Which of 12 films that contain tellurium has an electron affinity of 3.3 eV, to within 0.1 eV? To find out, the electron affinity is calculated for one candidate at a time with SCAN in VASP. The crystal structures had already been relaxed with r2SCAN before these calculations were made.

The table that follows sets out the band gap for each candidate, taken from earlier calculations.

| candidate | crystal structure | film | band gap (eV) |
|---|---|---|---|
| Cs2TeI6(111) | Fm-3m | 20.1 Å | 1.7 |
| MgCdTe2(11-20) | R3m | 11.4 Å | 2.1 |
| NaLaTe2(10-10) | R-3m | 7.9 Å | 1.9 |
| CdTe(11-20) | wurtzite | 13.8 Å | 1.6 |
| Cd2TeSe(11-20) | P3m1 | 6.7 Å | 2.0 |
| Zn2TeS(11-20) | R3m | 4.0 Å | 3.0 |
| CdPb4Te4S(11-20) | R3m | 8.8 Å | 1.2 |
| Cd2HgTe2Se(11-20) | P3m1 | 9.0 Å | 1.2 |
| MgTe(10-10) | wurtzite | 15.8 Å | 3.0 |
| MgZn2Te3(11-20) | P3m1 | 8.7 Å | 2.4 |
| Ge2Sb2Te5(010) | Cm | 12.0 Å | 0.5 |
| ZnHgTeSe(11-20) | P3m1 | 10.8 Å | 1.0 |

Looking at earlier results for films that contain tellurium, a larger band gap generally comes with a smaller electron affinity. This trend, limited to films that contain tellurium, shapes the search.

We start with NaLaTe2(10-10), which gives 3.6 eV. Since the value is above the target, a crystal with a larger band gap comes next. MgZn2Te3(11-20), whose band gap is 2.4 eV, yields 3.3 eV. This crystal is the one the search set out to find.